**Volume per atom across crystals that contain lead: searching for a target value**

The question is which of 13 crystals that contain lead has a volume per atom of 15.06 Å³, within 0.80 Å³. The volume per atom is calculated with TPSS in VASP 6.6.1, one candidate at a time. For each candidate the mean atomic mass is already available:

| candidate | structure | mean atomic mass (u) |
|---|---|---|
| ScNbPb2O6 | Amm2 | 64.83 |
| PbZrO3 | cubic perovskite | 69.28 |
| PbAs | WC type | 141.06 |
| SiPbAs2 | I-42d | 96.28 |
| PbSb | WC type | 164.48 |
| PbSO3 | P2_1/m | 57.45 |
| CaTi2PbO6 | I-42m | 43.90 |
| Si2Ge2PbC | Imm2 | 70.11 |
| HgPb4S5 | I-4m2 | 118.97 |
| GePb | zinc blende | 139.91 |
| Pb2TeS | P4/mmm | 143.51 |
| Pb2SeS | R-3m | 131.36 |
| BeCdSnPbAs4 | I-4 | 93.38 |

For crystals that contain lead, previous results suggest that the mean atomic mass and the volume per atom tend to rise together. So a candidate with a higher mean atomic mass is likely to have a larger volume per atom as well.

The first candidate is SiPbAs2, and its volume per atom comes out at 24.80 Å³. The result is above the target, so I moved to a crystal with a lower mean atomic mass, namely CaTi2PbO6 (43.90 u). That gives 11.81 Å³. A linear estimate from the last two results suggests a mean atomic mass of about 57.01 u. Among those left, PbSO3 is closest with 57.45 u. Its result is 14.68 Å³. So this crystal is the one, found after three runs.